# Which of the crystals that contain selenium has the wanted transverse speed of sound

Which of 12 crystals that contain selenium has a transverse speed of sound of 3.154 km/s, within 0.070 km/s? The transverse speed of sound is calculated for one candidate at a time, with PET-OMat-S in UPET.

Earlier calculations give the volume per atom of each candidate. The table lists them.

| candidate | structure | volume per atom (Å³) |
|---|---|---|
| Na3BSe2S | Cc | 23.6 |
| Mg3Zn3Se4S2 | P-4m2 | 24.0 |
| CdAg2SnSe4 | Ama2 | 29.3 |
| FeTeSe | Pmn2_1 | 18.9 |
| ZnAg2SiSe4 | I-4 | 24.9 |
| Ag2HgSnSe2S2 | Amm2 | 27.2 |
| Rb2Li2SeS | Pmm2 | 25.7 |
| MgSe | rock salt | 20.9 |
| Ge2SnTe2Se | Cm | 28.5 |
| Rb2Pt3Se2S2 | Cmmm | 27.9 |
| Mg3Cd3Te5Se | Cm | 34.0 |
| BeCd2Se2S | Imm2 | 23.8 |

Among crystals that contain selenium, a larger volume per atom mostly goes with a lower transverse speed of sound. Earlier results show this. We use it to pick the next candidate.

First up: Mg3Cd3Te5Se, with a transverse speed of sound of 1.682 km/s.

This falls short. A smaller volume per atom should help, so ZnAg2SiSe4 is tried. Its volume per atom is 24.9 Å³, its result 1.830 km/s.

The value is below the target. Next is FeTeSe, with a smaller volume per atom of 18.9 Å³. It gives 3.118 km/s.

That is close enough to 3.154 km/s. The search ends after three runs.